## Search for a target band gap among crystals of space group Pm that contain nitrogen

This section searches 15 crystals of space group Pm that contain nitrogen for one whose band gap is 2.14 eV, within 0.10 eV. Each candidate is calculated separately with LDA in CP2K. Structural relaxation preceded these calculations and was performed with PBEsol.

Known values of the mean atomic mass for all candidates are given in the table.

```
candidate     mean atomic mass (u)
Al6GaInN8                       29
Al3InN4                         31
Al2Ga4Sb2PN3                    54
Si3GeSn2N8                      36
Sc2Al3B3N8                      20
YAlGa2N4                        39
Y3Sc2B3N8                       31
Si2Ge3SnN8                      36
AlGa2AsN4                       37
In2B2AsPN2                      48
Zn3In2Si3N8                     39
Si3Ge3N8                        30
Sc2In3B3N8                      36
ScAlGa2N4                       33
Si5GeN8                         23
```

Among crystals of space group Pm that contain nitrogen, earlier calculations indicate that those with a higher mean atomic mass generally have a smaller band gap, and the selection was made on this basis.

The first calculation, for In2B2AsPN2, yields a band gap of 0.00 eV. Since the result is too low, ScAlGa2N4 is chosen next for its lower mean atomic mass of 33 u. Its calculated value is 2.65 eV. This result is too high, so a crystal with a higher mean atomic mass is taken next: Si3GeSn2N8, with 36 u. It gives 2.14 eV. This crystal is therefore the one sought.